The task: find the thickness of a film with (001) faces at which the minimum direct gap of SrO (rock salt) comes to 2.30 eV, within 0.01 eV. The runs use PBE in Quantum ESPRESSO 7.5. Only a limited set of settings is available. It consists of 7.8, 10.4, 13 and 15.6 Å.

At 10.4 Å, the first run gives 2.35 eV.

Too high, then. With one run, the direction is not yet clear. We try 7.8 Å next and get 2.31 eV. It meets the tolerance. In total the search took two runs.